We have 17 crystals that contain barium and want one whose maximum instantaneous d-shell moment is 0.820 μB, give or take 0.100 μB. The maximum instantaneous d-shell moment is calculated with PBEsol+DMFT in w2dynamics 1.1.5 on the bands of Quantum ESPRESSO 7.5, one candidate at a time. For the geometry, we relied on structures relaxed earlier with r2SCAN. The calculations assume a paramagnet at 600 K.

For each candidate, the maximum lasting d-shell moment is known from calculations done before. The values are:

```json
[
  {"candidate": "Ba6Ni5O15", "structure": "R32", "max. lasting moment of a d shell (μB)": 1.9},
  {"candidate": "BaNi3O4", "structure": "Cmmm", "max. lasting moment of a d shell (μB)": 1.8},
  {"candidate": "KBaV2O6", "structure": "Fm-3m", "max. lasting moment of a d shell (μB)": 0.2},
  {"candidate": "BaNi4O8", "structure": "R-3m", "max. lasting moment of a d shell (μB)": 1.7},
  {"candidate": "BaNbO3", "structure": "P6_3/mmc", "max. lasting moment of a d shell (μB)": 0.2},
  {"candidate": "BaSrNb2O6", "structure": "Fm-3m", "max. lasting moment of a d shell (μB)": 0.2},
  {"candidate": "BaCr3O4", "structure": "Cmmm", "max. lasting moment of a d shell (μB)": 3.9},
  {"candidate": "BaYFe2O5", "structure": "P4/mmm", "max. lasting moment of a d shell (μB)": 4.1},
  {"candidate": "BaVO3", "structure": "cubic perovskite", "max. lasting moment of a d shell (μB)": 0.5},
  {"candidate": "Ba2Fe2Se2Cl2O", "structure": "I4/mmm", "max. lasting moment of a d shell (μB)": 3.9},
  {"candidate": "BaRh2As2", "structure": "I4/mmm", "max. lasting moment of a d shell (μB)": 0.1},
  {"candidate": "BaSrHfNbO6", "structure": "F-43m", "max. lasting moment of a d shell (μB)": 0.4},
  {"candidate": "Ba3Ni", "structure": "Cmmm", "max. lasting moment of a d shell (μB)": 0.0},
  {"candidate": "BaMn3O4", "structure": "Cmmm", "max. lasting moment of a d shell (μB)": 4.8},
  {"candidate": "BaSrNi2S6", "structure": "P-3m1", "max. lasting moment of a d shell (μB)": 0.0},
  {"candidate": "BaWMoO6", "structure": "P312", "max. lasting moment of a d shell (μB)": 1.7},
  {"candidate": "Ba2PdF6", "structure": "I4/mmm", "max. lasting moment of a d shell (μB)": 1.8}
]
```

Among crystals that contain barium, a larger maximum lasting d-shell moment has mostly gone with a larger maximum instantaneous d-shell moment in earlier results, so that is our guide here.

First up is BaCr3O4, with a maximum instantaneous d-shell moment of 3.916 μB.

Too high. Going to a smaller maximum lasting d-shell moment, we tried Ba3Ni (0.0 μB) and got 0.780 μB.

This crystal meets the target of 0.820 μB, which completes the search.